The question addressed is which pressure gives LiCuS (half-Heusler) a volume per atom of 13.09 Å³ to within 0.08 Å³. The answer comes from a series of PBEsol calculations in the unnamed code. Runs are possible only at the following settings: 0, 4, 8 and 12 GPa.

A first calculation at 8 GPa yields 12.58 Å³.

The value obtained so far is too low. Because pressure lowers the volume per atom, the search moves to 4 GPa, which gives 13.07 Å³. With this, the target of 13.09 Å³ is met within the tolerance, and no further runs are needed.